Matching a target mean nearest-neighbour distance within crystals that contain oxygen

The question here is which of 9 crystals that contain oxygen has a mean nearest-neighbour distance of 2.169 Å, within 0.020 Å. We calculate the mean nearest-neighbour distance for one candidate at a time with PET-MAD-S 1.6 in UPET. The table below gives the mean atomic mass of each candidate, which is known beforehand.

| candidate | structure | mean atomic mass (u) |
|---|---|---|
| K2WO4 | C2/m | 46.58 |
| Sr2SO | P4/mmm | 55.82 |
| TiO2 | P6_222 | 26.62 |
| BaCaHf2O6 | Pm | 63.04 |
| CuScO2 | R-3m | 35.12 |
| ZrTeO | P-4m2 | 78.27 |
| Li2MoGeO6 | R-3 | 27.85 |
| LaScO3 | R3c | 46.37 |
| SnSiO4 | Pmn2_1 | 35.13 |

Among crystals that contain oxygen, a higher mean atomic mass has mostly gone together with a larger mean nearest-neighbour distance in earlier results, which helps guide the choice here. Our first calculation is for LaScO3. The result is 2.135 Å. Since that falls short, we go for a higher mean atomic mass. K2WO4, with a mean atomic mass of 46.58 u, gives 2.035 Å. K2WO4 does not follow the rule of thumb: its result moved away from the target. So the mean atomic mass is not everything, and we continue. Since that falls short, we go for a higher mean atomic mass. BaCaHf2O6, with a mean atomic mass of 63.04 u, gives 2.158 Å. This crystal meets the target of 2.169 Å within the tolerance, and the search ends.